One candidate at a time, r2SCAN calculations in the unnamed plane-wave code are used to find which of 8 crystals of space group P4mm that contain iridium reaches a c-axis product of resistivity and mean free path of 9.86 ×10⁻¹⁶ Ω m², to within 0.80 ×10⁻¹⁶ Ω m².

The Fermi velocity of each candidate, taken from earlier calculations, is listed below.

```
candidate  mean Fermi velocity (×10⁵ m/s)
TiIrRuGe                              2.9
TiIrRuW                               3.0
PtRhIr2                               5.1
TiCuIrW                               2.7
AlCuIrRu                              2.9
VIrRuGe                               4.0
TaAlCoIr                              4.9
IrRuSiGe                              5.6
```

Earlier results for crystals of space group P4mm that contain iridium show that those with a higher Fermi velocity mostly have a smaller c-axis product of resistivity and mean free path. This trend, which holds for crystals of space group P4mm that contain iridium, was used to guide the choice.

First run, TiIrRuGe: c-axis product of resistivity and mean free path 37.58 ×10⁻¹⁶ Ω m².

To bring the value down, IrRuSiGe is calculated (Fermi velocity 5.6 ×10⁵ m/s, higher): 9.84 ×10⁻¹⁶ Ω m².

This result meets the target of 9.86 ×10⁻¹⁶ Ω m², so the crystal sought has been found, after two runs.